Calculations with PBEsol in FLEUR MaX-R8.1 determine the pressure at which the band gap of TlPbI3 (cubic perovskite) comes to 0.68 eV, within 0.05 eV. Structures had been relaxed with PBE before these calculations. The choice of setting is restricted to 0, 2, 4 and 6 GPa.

Starting at 2 GPa gives 0.99 eV. Too high. One run gives no direction, so a second is made at 6 GPa: 0.43 eV. A linear estimate from the last two runs puts the target near 4.2 GPa. The closest setting available is 4 GPa, which gives 0.69 eV. The result is within the tolerance, so the search stops here, after three runs.